# Search over share of N replaced by P for a chosen lattice parameter a in Hf5CN4 (I4/m)

Question: at which share of N replaced by P does the lattice parameter a of Hf5CN4 (I4/m) reach 8.033 Å, within 0.040 Å? Answered by calculations with PET-OMat-S in UPET. Only the following settings are open for runs: 0, 25, 50, 75 and 100 %.

First run at 50 %: 7.662 Å.

With the value too low and only one run so far, the next run is at 0 %. It gives 7.214 Å.

A linear estimate gives about 91 %. Run at 100 %, nearest possible: 8.123 Å.

Bracket 50 % to 100 %. Intermediate run at 75 %: 7.946 Å.

Between 75 % and 100 % there is no further setting, and the target 8.033 Å lies between their results without either being within tolerance. Nearest result: 7.946 Å, from 75 %. Estimated crossing by straight line: about 87 %.